Biaxial strain in the (0001) plane needed for the target volume per atom of LaSb5O12 (R-3m)

Using PBEsol in Quantum ESPRESSO, we search for the biaxial strain in the (0001) plane at which the volume per atom of LaSb5O12 (R-3m) equals 14.38 Å³ within 0.05 Å³. Only the settings -2.4, -1.2, 0, +1.2 and +2.4 % are available for runs.

The first run, at 0 %, gives 14.18 Å³.

It is known that stretching a crystal usually gives it more volume. With the value too low, the next setting is +2.4 %, and it gives 14.64 Å³.

A straight line through the last two runs reaches the target at about +1.0 %. The nearest available setting, +1.2 %, gives 14.41 Å³.

This is close enough to the target, and the search ends after three runs.